For TiGeO4 (P2_1/c), the strain along [100] under uniaxial stress is adjusted until the band gap comes to 3.22 eV, within 0.01 eV. The band gap is calculated with HSEsol in VASP. The input structures had been relaxed with PBEsol. Runs are available only at -4.5, -3, -1.5 and 0 %.

At -1.5 %, the first run gives 3.15 eV. The result is too low. To learn the direction, a second run is made at -4.5 %. It gives 3.31 eV. A straight line through the last two runs reaches the target at about -2.8 %. The nearest available setting is -3 %. It gives 3.22 eV. The search finished after three runs. The last result is within the tolerance.